## Finding a crystal with a set band gap among crystals with the rock-salt structure

Among 14 crystals with the rock-salt structure, I am looking for one with a band gap of 1.86 eV, within 0.30 eV. I calculate the band gap one candidate at a time with GLLB-SC in GPAW 26.7.0. I did not relax the structures in this step. They come from an earlier relaxation with r2SCAN. The following table lists the known mean atomic mass for each candidate.

```
candidate,mean atomic mass (u)
CsCl,84.2
MgO,20.2
CsF,76.0
LiCl,21.2
CaO,28.0
KI,83.0
NaBr,51.4
NaI,74.9
SrS,59.8
BaSe,108.2
AgBr,93.9
PbS,119.6
BaTe,132.5
BaS,84.7
```

Earlier results for crystals with the rock-salt structure indicate that the band gap tends to be smaller when the mean atomic mass is higher, so I chose candidates with this in mind.

The first candidate is CaO, with a band gap of 7.32 eV. Above target, so the next candidate is AgBr, with a higher mean atomic mass of 93.9 u. It gives 1.84 eV. I therefore ended the search here, since this is the crystal I set out to find.